Using VASP at the PBE level, we searched for the biaxial strain in the (001) plane giving ZrHfO4 (P-4m2) a birefringence of -0.1396, within 0.0040. Calculations can only be run at the following settings: -1.6, -0.8, 0, +0.8 and +1.6 %.

We started at −1.6 %, which gives -0.1013. Starting from an extreme setting gave a value above the target. That leaves only the settings on one side, and −0.8 % comes next, at -0.1212. A straight line through the last two runs reaches the target at about −0.06 %. The nearest available setting is 0 %, which gives -0.1388. This is close enough to -0.1396, and the search ends after three runs.